**Target heat capacity at 300 K within a group of crystals that contain niobium**

Among 12 crystals that contain niobium, which one has a heat capacity at 300 K of 19.1 J/(K·mol of atoms), within 0.3 J/(K·mol of atoms)? PET-OMAD-S calculations in UPET are run for one candidate at a time.

Earlier calculations give the volume per atom of each candidate:

```
candidate         volume per atom (Å³)
NbAs2 (C2/m)                    17.766
KNbO2 (P6_3/mmc)                12.429
NbMo3 (P4/mmm)                  15.813
NbVIr6 (Fm-3m)                  14.142
Ta3NbC4 (Pm-3m)                 10.960
Ta3Nb (P4/mmm)                  17.642
NbAlO4 (P2/c)                   10.035
KNbS2 (P6_3/mmc)                19.524
Nb2VB6 (R-3m)                    8.694
NbAsP (Cm)                      16.711
NbPt2 (Immm)                    15.535
Hf3NbB8 (P6/mmm)                 9.553
```

The choice follows a trend seen in earlier results for crystals that contain niobium. There, a larger volume per atom mostly means a higher heat capacity at 300 K.

Run 1 is NbAs2. Its heat capacity at 300 K comes out as 23.5 J/(K·mol of atoms). That is too high. So the next candidate has a smaller volume per atom: KNbO2, with 12.429 Å³. It gives 20.4 J/(K·mol of atoms). By a straight line through the two latest results, the target lies near a volume per atom of 10.191 Å³. NbAlO4 is closest among the rest, at 10.035 Å³, and gives 17.9 J/(K·mol of atoms). Linear estimate: a volume per atom of about 11.184 Å³. Nearest remaining candidate: Ta3NbC4, with 10.960 Å³. Result: 18.7 J/(K·mol of atoms). The search ended without a match after four runs. The results so far and the search rule place the wanted volume per atom between 10.960 Å³ and 12.429 Å³. None of the untried candidates falls in that range. The closest result was that of Ta3NbC4, with 18.7 J/(K·mol of atoms).